## Finding a target formation energy among crystals of space group Cmc2_1 that contain tellurium

We have 11 crystals of space group Cmc2_1 that contain tellurium. We want one whose formation energy is -0.55 eV/atom, give or take 0.02 eV/atom. The formation energy comes from r2SCAN calculations in GPAW, one crystal after another. For every candidate, we already know the mean atomic mass:

| candidate | mean atomic mass (u) |
|---|---|
| MgZnCdTeSe2 | 81.3 |
| HfGeTe4 | 126.9 |
| MgCd2TeSe2 | 89.1 |
| Cd2HgTe3 | 134.7 |
| ZrGeTe4 | 112.4 |
| Zn2CdTe3 | 104.3 |
| Cs2Te3 | 129.7 |
| Cd3TeSe2 | 103.8 |
| Zn3Te2S | 80.6 |
| MgZn2TeSe2 | 73.4 |
| GeSnTe4 | 117.0 |

Earlier results for crystals of space group Cmc2_1 that contain tellurium show that a higher mean atomic mass mostly goes with a higher formation energy. This guides the choice.

We calculate MgZn2TeSe2 first. It gives -0.94 eV/atom.

Too low. We move to a higher mean atomic mass and pick Zn2CdTe3, whose mean atomic mass is 104.3 u. This gives -0.56 eV/atom.

So the search ends with this crystal, close enough to -0.55 eV/atom.